Calculations with PBE, performed in ABINIT for one candidate at a time, are used to find which of 9 crystals that contain zinc has an effective electron mass of 0.227 mₑ to within 0.006 mₑ. Prior to these calculations, all structures were relaxed with PBEsol. Values of the minimum direct gap from earlier calculations are listed below for all candidates.

```
candidate          minimum direct gap (eV)
ZnCd5Se4S2 (P3m1)                     0.69
ZnCd5S6 (R3)                          1.30
ZnSiN2 (P3m1)                         0.77
Zn2SeS (P3m1)                         1.52
Mg2ZnO3 (Immm)                        3.60
ZnSiN2 (R3m)                          0.74
ZnCdSeS (Pmm2)                        1.01
ZnHgS2 (P-4m2)                        0.59
ZnS (zinc blende)                     2.21
```

Since earlier results for crystals that contain zinc show a larger effective electron mass mostly where the minimum direct gap is larger, the candidates are chosen with this in view.

ZnSiN2 (P3m1) is calculated first. Its effective electron mass is 0.241 mₑ. As the result exceeds the target, the next candidate should have a smaller minimum direct gap. ZnHgS2, at 0.59 eV, is chosen and yields 0.082 mₑ. Since the result is too low, the search moves to a larger minimum direct gap. The candidate ZnSiN2 (R3m), whose minimum direct gap is 0.74 eV, gives 0.230 mₑ. It is thus the crystal that was sought, and the search ends here.